At which biaxial strain in the (010) plane does the in-plane stress of Mg3Zn5Se7S (Pm) come to 2.648 GPa, within 0.300 GPa? This is determined with PET-OMat-S in UPET 0.3.1. Runs exist for -3, -1.5, +1.5 and +3 % and for no other setting.

The calculation at -3 % comes first and gives -2.926 GPa. The value so far is too low. Since more stretching needs more tensile stress, the next setting is -1.5 %, which gives -1.462 GPa. A straight line through the last two runs reaches the target at about +2.7 %. The nearest available setting, +3 %, gives 2.820 GPa. This lies within tolerance, so the search stops after three runs.